Finding the biaxial strain in the (100) plane that gives HfTiMo2Si8 (Pm) the wanted volume per atom

For HfTiMo2Si8 (Pm), I'm looking for the biaxial strain in the (100) plane that gives a volume per atom of 14.54 Å³ ± 0.01 Å³, using SevenNet-l3i5 in SevenNet 0.13.0. Calculations were possible at -1.6, -0.8, 0, +0.8 and +1.6 %, and at no other settings.

Run 1 at 0 % comes out at 14.59 Å³.

Stretching a crystal usually gives it more volume. Given that the value is too high, -0.8 % is the sensible next setting, and it gives 14.54 Å³. That is within the tolerance, so the search stops here.